For CoNiRu2Si8 (R3m), we look for the pressure that brings the mean nearest-neighbour distance to 2.3655 Å, allowing a tolerance of 0.0020 Å. Each run is a calculation with PBE in VASP. It is worth stating the constraint explicitly: the only settings available for runs are 0, 4, 8 and 12 GPa.

Starting at 4 GPa, we find 2.3479 Å. The value so far is too low. Since pressure usually brings the atoms closer together, the next setting should lie on the side this indicates, and so we take 0 GPa, which gives 2.3663 Å. That meets the tolerance, and we can stop after two runs.